At which thickness of a film with (001) faces does the work function of BaZn2 (Imma) reach 2.44 eV, within 0.02 eV? This is answered with PBE calculations in GPAW 26.7.0. The available settings are limited to 4.1, 6.1, 8.2 and 10.2 Å.

Run 1 at 4.1 Å yields 2.34 eV. The first run used the setting at one end of the range, and its value came out too low. That leaves only the settings on one side, so 6.1 Å is tried next. It gives 2.44 eV. The target was 2.44 eV. This result is within tolerance, and the search stops here.